Which of 9 crystals of space group R-3m has a volume per atom of 15.40 Å³, within 0.60 Å³? The volume per atom is calculated one candidate at a time with r2SCAN+rVV10 in VASP 6.6.1.

The table below gives the known mean atomic mass for each candidate.

| candidate | mean atomic mass (u) |
|---|---|
| SnPbCl4 | 77.95 |
| HfNb4C5 | 61.02 |
| GeBi2P2I2 | 115.19 |
| ZrBr | 85.56 |
| GeBi2As2I2 | 127.75 |
| NaMg2As2 | 44.29 |
| MgHfBi2 | 155.19 |
| GeBi2Sb2I2 | 141.13 |
| P | 30.97 |

For crystals of space group R-3m, a higher mean atomic mass mostly goes with a larger volume per atom. The choice of candidate follows this. A first calculation on GeBi2Sb2I2 gives 33.35 Å³. This is too high. A crystal with a lower mean atomic mass is next: NaMg2As2, with 44.29 u. It gives 23.01 Å³. The value is above the target, so we pick a lower mean atomic mass. P has 30.97 u and gives 15.81 Å³. This crystal is the one that was looked for.